### Target density of MnFe2Ni9 (Cmmm): search over biaxial strain in the (100) plane

Which biaxial strain in the (100) plane gives MnFe2Ni9 (Cmmm) a density of 8.39 g/cm³, within 0.02 g/cm³? This is determined with MEAM in LAMMPS. Calculations can be run at -1.5, 0, +1.5 and +3 % only.

At +3 % the result is 8.22 g/cm³. The current value is too low. It is known that stretching a crystal usually lowers its density. The next setting is therefore +1.5 %, giving 8.38 g/cm³. This is within the tolerance. The search is complete after two runs.